Which of these 15 crystals of space group C222 has a maximum zone-centre phonon frequency without LO shift of 360 cm⁻¹, within 20 cm⁻¹? To find out, we calculate the maximum zone-centre phonon frequency without LO shift candidate by candidate, with MACE-MPA-0 in MACE. Before starting, it helps to recall the bulk modulus of the candidates, known from earlier calculations:

| candidate | bulk modulus (GPa) |
|---|---|
| Al8NiRhIr2 | 71 |
| CoAuSn8 | 56 |
| Si3Sn9O16 | 69 |
| In4AuPdSb4 | 49 |
| Ti3NbO8 | 137 |
| NiPdSn8 | 56 |
| CoCuSn8 | 56 |
| Ta4Al11Pt | 173 |
| ZrHf3O8 | 162 |
| Ta2NbSi6 | 246 |
| CoAgSn8 | 52 |
| HfSiGe2O8 | 170 |
| HfTiNb2O8 | 135 |
| Ti2TaSi6 | 195 |
| In8AuPd | 42 |

Among crystals of space group C222, a higher bulk modulus has mostly gone together with a higher maximum zone-centre phonon frequency without LO shift in earlier results. This helps us decide which candidate to try next.

The first candidate is Ti3NbO8, and its maximum zone-centre phonon frequency without LO shift comes out as 621 cm⁻¹. We are above the target, and a crystal with a lower bulk modulus comes next: Al8NiRhIr2, at 71 GPa. Its result is 358 cm⁻¹. With this, the target of 360 cm⁻¹ is met, and the search among the crystals ends.